### Tuning the band gap of Mn3Se2S (C2/m) by biaxial strain in the (010) plane

To find the biaxial strain in the (010) plane at which the band gap of Mn3Se2S (C2/m) comes to 0.349 eV within 0.003 eV, we ran PBEsol calculations in VASP 6.6.1. The possible settings were 0, +1.5, +3 and +4.5 %, and runs were restricted to these.

We started at +4.5 %, which gave 0.190 eV. After the first run at the end of the range gave too low a value, the only settings left were on one side of it. We ran +1.5 % next. The result was 0.342 eV. The direction was right, but the step fell short. We went further, to 0 %, and got 0.358 eV. The search ended without a match. The target of 0.349 eV lay between the results for 0 % and +1.5 %, which are adjacent settings, yet both missed the tolerance. +1.5 % came closest at 0.342 eV. Linear interpolation put the target at about +0.8 %.